Using PET-OMat-S in UPET 0.3.1, we calculate the estimated Vickers hardness of 12 crystals that contain indium one after the other until one of them comes within 0.10 GPa of 4.44 GPa. For each candidate, the formation energy from earlier calculations is listed here.

\begin{tabular}{lrr}
\hline
candidate & structure & formation energy (eV/atom) \\
\hline
Al2In3As4P & Cm & -0.33 \\
Al4GaInB2P8 & Pm & -0.34 \\
AlGa2In2P5 & Cm & -0.37 \\
AlGa3InP5 & R3m & -0.40 \\
AlGa2In3As6 & P31m & -0.28 \\
Ga4InSb4P & R3m & -0.11 \\
Al2GaInSb4 & Pm & -0.12 \\
GaIn4As2P3 & Imm2 & -0.24 \\
Al2InSbP2 & I-4m2 & -0.30 \\
In4SbAs2P & Pm & -0.18 \\
Al2In3P5 & R3m & -0.36 \\
Al2Ga2InSb5 & Cm & -0.13 \\
\hline
\end{tabular}

In crystals that contain indium, as earlier results show, the estimated Vickers hardness mostly decreases as the formation energy becomes higher. This served as our guide in the search.

1. For Al2In3P5, the first candidate, the calculated estimated Vickers hardness is 5.40 GPa.
2. The result is above the target. We therefore pick AlGa2In3As6, whose formation energy is higher at -0.28 eV/atom, and obtain 4.46 GPa.

This crystal therefore meets the requirement, which completes the search after two runs.